This search looks among 9 crystals of space group C2/c that contain oxygen for one whose bulk modulus is 152.1 GPa within 4.0 GPa, calculating candidates one by one with PBE in the unnamed code.

Values of the mean nearest-neighbour distance from earlier calculations are available for all candidates and appear in the table that follows.

```
candidate  mean nearest-neighbour distance (Å)
ScTaO4                                    1.95
BaCuAgO2                                  2.04
LuTaO4                                    1.97
ScNbO4                                    1.94
Ba2MnO3                                   2.24
YTaO4                                     1.97
NaLiAg2O2                                 2.11
LaTaO4                                    1.99
BaNaCuO2                                  2.07
```

The choice of candidates was guided by earlier results for crystals of space group C2/c that contain oxygen, in which a larger mean nearest-neighbour distance mostly came with a lower bulk modulus. Starting with BaNaCuO2, the calculated bulk modulus is 44.6 GPa. This is too low, so a crystal with a smaller mean nearest-neighbour distance comes next: ScTaO4, whose mean nearest-neighbour distance is 1.95 Å. It gives 150.0 GPa. Its value matches the target of 152.1 GPa within the tolerance, so this crystal is the one the search was looking for.